# Which of the crystals of three elements has the wanted band gap?

Which crystal has a band gap of 0.873 eV, within 0.050 eV? There are 9 crystals of three elements to choose from. We calculate the band gap for one at a time, with r2SCAN in GPAW 26.7.0. Structure relaxation was done earlier, with rev-vdW-DF2.

The mean atomic mass of each candidate is already known. It is listed below.

<table>
<tr><th>candidate</th><th>structure</th><th>mean atomic mass (u)</th></tr>
<tr><td>Sn4SeS3</td><td>Pm</td><td>81</td></tr>
<tr><td>FePS3</td><td>C2/m</td><td>37</td></tr>
<tr><td>ZrSeS</td><td>P3m1</td><td>67</td></tr>
<tr><td>Ga2Pb2S5</td><td>P-3m1</td><td>79</td></tr>
<tr><td>InB5As6</td><td>Amm2</td><td>52</td></tr>
<tr><td>InBN2</td><td>P-6m2</td><td>38</td></tr>
<tr><td>BSbN2</td><td>P-3m1</td><td>40</td></tr>
<tr><td>B6SbN5</td><td>R32</td><td>21</td></tr>
<tr><td>GePb4C3</td><td>P3m1</td><td>117</td></tr>
</table>

To choose, we look at earlier results for crystals of three elements. There, a smaller band gap mostly goes with a higher mean atomic mass.

The first candidate is Ga2Pb2S5. Its band gap comes out as 0.000 eV. Too low. We move to a lower mean atomic mass and choose FePS3 (37 u). This gives 0.857 eV. The search ends here, since this crystal is the one we looked for.